Calculations in VASP 6.6.1 with PBE are used here. They should find the biaxial strain in the (001) plane at which TiAl (P4/mmm) reaches a c-axis product of resistivity and mean free path of 10.49 ×10⁻¹⁶ Ω m², within 0.04 ×10⁻¹⁶ Ω m². The choice of settings is fixed. Calculations can be done at -1.5, 0, +1.5 and +3 %, and at no other values.

Run one is at +3 %. It yields 11.04 ×10⁻¹⁶ Ω m².
At the end of the range, the first run gave a value that is too high. That leaves settings on one side only. Next is 0 %, which gives 10.50 ×10⁻¹⁶ Ω m².
That is close enough to 10.49 ×10⁻¹⁶ Ω m². The search stops after two runs.